The target is a strain normal to the plane of −1.942 % for WO3 (P-42_1m), with a tolerance of 0.200 %, and the setting to be varied is the biaxial strain in the (001) plane. The calculations are done with PET-OMAD-S in UPET. Only the settings -1.5, -0.75, +0.75 and +1.5 % are available for the runs.

The first calculation, at −1.5 %, gives 1.665 %.
So far the value is too high. Since a crystal that is stretched in a plane usually gets thinner across it, the next setting should lie on the side that corrects this, and +0.75 % was chosen. It gave −1.019 %.
Drawing a straight line through the last two runs places the target near +1.52 %. The closest setting that can be used is +1.5 %, and there the result is −2.072 %.
This is close enough to the target to end the search, which took three runs in total.